This search asks which of 15 crystals of three elements reaches a longitudinal speed of sound of 5.6 km/s, with a tolerance of 0.2 km/s. The calculations use PET-OMat-S in UPET 0.3.1 and treat the candidates one by one.

The table below gives the mean atomic mass of each candidate, a value we already know before the search begins.

```json
[
  {"candidate": "TiNbCu", "structure": "P4/nmm", "mean atomic mass (u)": 68.11},
  {"candidate": "Cr3CuN", "structure": "Pm-3m", "mean atomic mass (u)": 46.71},
  {"candidate": "Zn3TeS2", "structure": "P3m1", "mean atomic mass (u)": 64.64},
  {"candidate": "Si4GeSn", "structure": "I-4m2", "mean atomic mass (u)": 50.61},
  {"candidate": "CeCuBi", "structure": "half-Heusler", "mean atomic mass (u)": 137.55},
  {"candidate": "Co2NiCu", "structure": "P-6m2", "mean atomic mass (u)": 60.03},
  {"candidate": "AlMo4C3", "structure": "P6_3/mmc", "mean atomic mass (u)": 55.85},
  {"candidate": "NbCo2Ru", "structure": "P4/mmm", "mean atomic mass (u)": 77.96},
  {"candidate": "NbMoSi", "structure": "P-62m", "mean atomic mass (u)": 72.31},
  {"candidate": "In3AsP2", "structure": "Pmm2", "mean atomic mass (u)": 80.22},
  {"candidate": "Zr2TaC", "structure": "P6_3/mmc", "mean atomic mass (u)": 93.85},
  {"candidate": "MoSi3C4", "structure": "P-43m", "mean atomic mass (u)": 28.53},
  {"candidate": "Al3PN2", "structure": "Cmc2_1", "mean atomic mass (u)": 23.32},
  {"candidate": "HfInN2", "structure": "P4/mmm", "mean atomic mass (u)": 80.33},
  {"candidate": "HfCo3C", "structure": "Pm-3m", "mean atomic mass (u)": 73.46}
]
```

We can let earlier results guide the search. Among crystals of three elements, those with a higher mean atomic mass have mostly shown a lower longitudinal speed of sound.

A first calculation for Cr3CuN gives 6.6 km/s. To bring the value down toward the target, we pick a crystal with a higher mean atomic mass, namely Zn3TeS2 with 64.64 u. It yields 4.4 km/s. A linear estimate from the last two results gives a mean atomic mass of about 54.86 u. The closest remaining candidate is AlMo4C3, at 55.85 u. The result is 6.9 km/s. From a linear estimate based on the last two results, the target lies at a mean atomic mass of about 60.42 u. Among those left, Co2NiCu is nearest (60.03 u) and gives 5.6 km/s. Co2NiCu meets the target with 5.6 km/s, so the search ends after four runs.